# A screen of crystals of space group P4mm for a chosen elastic constant C44

Using PET-OMAD-S in UPET 0.3.1, the elastic constant C44 was computed candidate by candidate to find, among 10 crystals of space group P4mm, one at 16.86 GPa within 3.00 GPa.

The following table lists the candidates together with their volume per atom, taken from earlier calculations.

| candidate | volume per atom (Å³) |
|---|---|
| MgZrOs2C4 | 11.9 |
| NaTi2PC | 18.8 |
| Ti3Ta2Al11 | 15.6 |
| CsSc2AsC | 28.4 |
| Cu3Se2 | 16.1 |
| RbTi2PC | 22.6 |
| Cu4SbAs | 14.8 |
| PbTiO3 | 12.6 |
| CsKIBr | 46.2 |
| Al3NiRhRu | 12.7 |

The selection relied on a trend observed earlier for crystals of space group P4mm: where the volume per atom was larger, the elastic constant C44 was mostly lower.

For PbTiO3, calculated first, the elastic constant C44 came out as 54.01 GPa. The result exceeded the target, so a candidate with a larger volume per atom was calculated next. For RbTi2PC, with 22.6 Å³, the result was 0.28 GPa. A linear estimate based on the last two results gave a volume per atom of about 19.5 Å³. The candidate NaTi2PC, with 18.8 Å³, was closest and resulted in 7.97 GPa. Drawing a straight line through the last two results gave an estimated volume per atom of about 14.4 Å³. The closest remaining candidate was Cu4SbAs, with 14.8 Å³, which gave 23.99 GPa. A straight line through the last two results placed the target at a volume per atom of about 16.6 Å³. Of the remaining candidates, Cu3Se2 came closest, with 16.1 Å³, and gave 18.26 GPa. This value fell within the tolerance, so the crystal was accepted and the search was concluded.